## Step by step: setting the lattice parameter a of GeSnTeSe (Pm) with the pressure

Our goal is a lattice parameter a of 4.5543 Å for GeSnTeSe (Pm), within 0.0060 Å, and the setting we can change is the pressure. We find it by running rev-vdW-DF2 calculations in VASP 6.6.1. It helps to know from the start that runs are possible only at 0, 0.5, 1 and 1.5 GPa and at no setting in between.

The search starts at 1 GPa, where the result is 4.5179 Å.

Let us use what we know from physics. The current value is too low, and pressure usually shortens the lattice parameters. That points us toward 0.5 GPa, and the calculation gives 4.5571 Å.

This is close enough to the target of 4.5543 Å, so the search ends after two runs.